For AlBiO3 (cubic perovskite), the pressure giving a density of 9.34 g/cm³ (within 0.02 g/cm³) is determined by AM05 calculations in VASP. The available settings are limited to 0, 2.5, 5 and 10 GPa.

We start at 0 GPa and obtain 8.94 g/cm³. The value so far is too low. Since pressure raises the density, the next setting is 5 GPa, which gives 9.16 g/cm³. Fitting a straight line to the last two runs puts the target near 9.1 GPa. At 10 GPa, the nearest available setting, the result is 9.35 g/cm³. The result is within tolerance, which ends the search after three runs.